The lattice parameter a of Si3GeO8 (C2) as a function of the pressure

The target is a lattice parameter a of 6.516 Å for Si3GeO8 (C2), with a tolerance of 0.020 Å. The setting to be varied is the pressure. All runs use PBEsol in the unnamed plane-wave code. Calculations are available only at the following settings: 0, 4, 8, 12 and 16 GPa.

The search starts at 8 GPa, which gives 6.561 Å. So far the result is too high. It is known that pressure usually shortens the lattice parameters. The search therefore moves to 16 GPa. The value there is 6.353 Å. The target lies between the results at 8 GPa and 16 GPa. The next run is therefore at 12 GPa, between the two. It gives 6.446 Å. The target of 6.516 Å falls between the results of 8 GPa and 12 GPa, which are adjacent settings. Both miss the tolerance. We therefore report 8 GPa as the closest, with 6.561 Å. A linear estimate gives about 9.6 GPa for the target.